Selecting from crystals of three elements by refractive index

Among 12 crystals of three elements, we look for one whose refractive index equals 2.378 to within 0.040. The refractive index is calculated with PBEsol in the unnamed code, one candidate after another. Before starting, we list the band gap of each candidate, which is known from earlier calculations.

```
candidate  structure  band gap (eV)
NbBiO4          P2/c          2.228
KBrO3            R3m          3.628
SrTe2O6         Cmcm          1.946
B4PN3          P-43m          1.516
NbGaO4          C2/m          3.597
PaNa3F8       I4/mmm          4.452
Si5GeN8         R-3m          2.373
LiAlS2         I-42d          3.373
LuNbO4        I4_1/a          3.720
ZrHf3O8        P-4m2          4.318
AcBrO         P4/nmm          3.948
MgBe2P2        P-3m1          0.565
```

Our choice is guided by earlier results for crystals of three elements, in which a larger band gap mostly went along with a lower refractive index.

1. We start with NbGaO4, whose refractive index comes out as 2.139.
2. To raise the result, a candidate with a smaller band gap is selected: LiAlS2 (3.373 eV), giving 2.098.
3. The rule of thumb fails for LiAlS2, whose result lies further from the target, and this reminds us that the band gap is not the only influence. We carry on with the search. As the last result is too low, we pick NbBiO4, whose band gap of 2.228 eV is smaller, and find 2.645.
4. By a linear estimate from the last two results, the target should lie at a band gap of about 2.787 eV. The candidate left that comes nearest is Si5GeN8, with 2.373 eV, and its result is 2.361.

Since this is within the tolerance of the target, this crystal is the one we were looking for.